**Picking a candidate from crystals that contain gallium with a given band gap**

The question is which of 11 crystals that contain gallium has a band gap of 1.70 eV, within 0.10 eV. The band gap is calculated with mBJ in VASP, one candidate at a time. The crystal structures were relaxed beforehand with PBE, not with the method used for these values.

The mean atomic mass of each candidate, known in advance, is listed here.

<table>
<tr><th>candidate</th><th>mean atomic mass (u)</th></tr>
<tr><td>GaAlSb2 (P3m1)</td><td>85.1</td></tr>
<tr><td>TaGaSn2O6 (P4/mmm)</td><td>58.4</td></tr>
<tr><td>LiGaS2 (R3m)</td><td>35.2</td></tr>
<tr><td>AlGa6Sb2As5 (Cm)</td><td>76.0</td></tr>
<tr><td>GaIn3N4 (P-43m)</td><td>58.8</td></tr>
<tr><td>AlGaInSb3 (Cm)</td><td>96.1</td></tr>
<tr><td>GaInO3 (P6_3/mmc)</td><td>46.5</td></tr>
<tr><td>Ga3In4BN8 (Pm)</td><td>49.5</td></tr>
<tr><td>Ga3In2N5 (R3m)</td><td>50.9</td></tr>
<tr><td>Ga2AsP (R3m)</td><td>61.3</td></tr>
<tr><td>Sc3GaO6 (R3)</td><td>30.1</td></tr>
</table>

Earlier results for crystals that contain gallium show that those with a higher mean atomic mass mostly have a smaller band gap. That is a useful guide when choosing the next candidate.

I started with AlGa6Sb2As5, which gives 0.76 eV. Too low. A lower mean atomic mass should help, so Ga2AsP is next, with a mean atomic mass of 61.3 u, and it gives 1.75 eV. So this crystal is the one, found after two runs.